## W2MoSi6 (C222): finding the share of Si replaced by Ge that gives a target lattice parameter b

Using r2SCAN+D3(BJ)-ATM in the unnamed code, we searched for the share of Si replaced by Ge at which W2MoSi6 (C222) has a lattice parameter b of 7.916 Å, within 0.020 Å. Only 0, 33.3, 50, 83.3 and 100 % are available as settings for the runs.

At 50 %, the result is 8.100 Å. This is too high. To find the direction, we made a second run at 100 %, which gives 8.304 Å.

A straight line through the last two runs points to about 5 %. The run at 0 %, the nearest setting, gives 7.913 Å. This meets the target within the tolerance. The search required three runs.